## Determination of the strain along [1-100] under uniaxial stress that sets the uniaxial stress of Si3N4 (P6_3/m)

Target: a uniaxial stress of -7.323 GPa for Si3N4 (P6_3/m), within 0.800 GPa. Variable: strain along [1-100] under uniaxial stress. Method: PET-OMat-S in UPET 0.3.1. The available settings are restricted to -2.4, -1.2, +1.2 and +2.4 %.

Starting point: -1.2 %, with a result of -3.815 GPa.

With the result too high, the search turns to the side indicated by physics: more stretching needs more tensile stress. Accordingly, -2.4 % is run next and returns -7.430 GPa.

That lies within the tolerance, so no further run is needed. Total: two runs.

Interpolated between the calculated points, exactly -7.323 GPa lies at about -2.36 %.